Locating the biaxial strain in the (0001) plane at which AlInAsP (P3m1) attains a given density

Using PBEsol in VASP, we determined the biaxial strain in the (0001) plane required for the density of AlInAsP (P3m1) to equal 4.336 g/cm³ within 0.010 g/cm³. Runs are available at -1.2, 0, +1.2 and +2.4 % and at no other settings.

The first calculation, at 0 %, gave 4.265 g/cm³. The next setting, -1.2 %, was selected on physical grounds: the value so far was too low, and stretching a crystal usually lowers its density. This run gave 4.341 g/cm³. The result is within the tolerance, and no further runs were needed. In total the search took two runs.